## Finding the right strain along [11-20] under uniaxial stress for a target Fermi velocity in MoP (WC type)

My question here is simple: what strain along [11-20] under uniaxial stress brings the Fermi velocity of MoP (WC type) to 6.266 ×10⁵ m/s, give or take 0.010 ×10⁵ m/s? To find out, I ran r2SCAN calculations in Quantum ESPRESSO. The atomic positions and cells had been relaxed with PBE before I ran these calculations. The settings available to me were limited to -0.8, 0, +0.8 and +1.6 %.

I started at -0.8 % and got 6.437 ×10⁵ m/s.

At the edge of the available range, the first setting gives a value above the target. The search is thus restricted to one side. Setting +0.8 % is tried next and yields 6.263 ×10⁵ m/s.

This falls within the tolerance, and I stopped there.

Interpolated between the runs, the point of exactly 6.266 ×10⁵ m/s comes at about +0.772 %.